# Finding a target density of states near the Fermi level among crystals that contain selenium

We look for a crystal with a density of states near the Fermi level of 1.18 states/eV per atom, allowing 0.02 states/eV per atom, among 13 crystals that contain selenium. One candidate at a time is calculated with rev-vdW-DF2 in VASP 6.6.1.

For each candidate, the volume per atom is already known from previous calculations:

| candidate | structure | volume per atom (Å³) |
|---|---|---|
| PtMo2Te4Se2 | P3m1 | 24.3 |
| FeSe | Pnma | 14.0 |
| TiSnSe3S | Pm | 23.5 |
| ReWSe2S2 | P3m1 | 19.0 |
| TaMoSe2S2 | P-6m2 | 19.9 |
| ZrPt2Te3Se3 | Cm | 24.9 |
| TaReSe4 | P-6m2 | 21.1 |
| PtTeSe | P3m1 | 22.6 |
| ZrTiSeS3 | P3m1 | 21.2 |
| MnPSe3 | R-3 | 22.6 |
| Ni2SeS | P4mm | 17.0 |
| WSnSe4 | P-6m2 | 23.1 |
| PdWSe2S2 | P2/m | 20.2 |

For crystals that contain selenium, previous results suggest a simple guide: where the volume per atom is larger, the density of states near the Fermi level is mostly lower. The candidates are picked with this in mind. The search starts with TaReSe4, which gives 0.77 states/eV per atom. Because this is too low, we try Ni2SeS, which has a smaller volume per atom (17.0 Å³), and obtain 1.17 states/eV per atom. This crystal is the one that was looked for, so the search ends here.